Which of 9 point defects in crystals that contain tellurium has a change in volume per atom of -4.86 %, within 0.20 %? We calculate the change in volume per atom candidate by candidate with HSE06 in VASP. For each candidate, the distance to the site's neighbours is known from earlier calculations. The table lists these values.

```
candidate      crystal structure                      defect  mean distance to neighbours (Å)
BaTe                   CsCl type  Br-doped, cell of 32 atoms                            3.709
Ag2HgSiTe2Se2                 C2  Cu-doped, cell of 32 atoms                            2.592
Cu2HgSiTe4                 I-42m  Ge-doped, cell of 40 atoms                            2.613
Te                        P3_121                    11.1% Be                            2.399
VAg3Te4                    P-43m  Na-doped, cell of 32 atoms                            2.960
PbTe                   rock salt                    6.25% Re                            2.775
CdTe                    wurtzite  Sn-doped, cell of 36 atoms                            3.062
MgHgTe2                    I-42d                      25% Ag                            2.771
MgTe                    wurtzite                    4.17% Be                            2.502
```

The choice follows a trend seen in earlier results for point defects in crystals that contain tellurium. Those with a larger distance to the site's neighbours mostly also have a larger change in volume per atom.

For MgHgTe2 with 25% Ag, the first candidate, we obtain a change in volume per atom of -0.88 %. Too high. Next comes Te with 11.1% Be, with a smaller distance to the site's neighbours of 2.399 Å. We obtain -4.90 %. That is within the tolerance, so the search has found its crystal.